For NiCu3 (Cmmm), we search for the biaxial strain in the (100) plane that gives an in-plane stress of 3.42 GPa, with a tolerance of 0.70 GPa. The calculations use EAM in LAMMPS. Runs can only be done at the following settings: -2.4, -1.2, +1.2 and +2.4 %.

The first run, at +2.4 %, gives 6.16 GPa.

It helps to remember that more stretching needs more tensile stress. Our value is too high, so +1.2 % is the next setting on the right side, and it gives 3.09 GPa.

This value is close enough to the target, and we stop after two runs.

Between the runs, an interpolation puts exactly 3.42 GPa at roughly +1.33 %.